The pressure required for Zr4HfO10 (R-3m) to have a change in volume per atom of -1.917 %, within a tolerance of 0.200 %, is found through a series of MACE-MPA-0 calculations in MACE. Runs can be carried out at 5, 10, 15 and 20 GPa, and at no other setting.

The first run, at 10 GPa, gives -3.813 %. To learn which way to move from a value below the target, a second calculation is carried out at 20 GPa. It gives -6.904 %. A straight line through the last two runs reaches the target at about 3.9 GPa. The nearest available setting is 5 GPa, which gives -2.018 %. This is within the tolerance, and the search ends after three runs.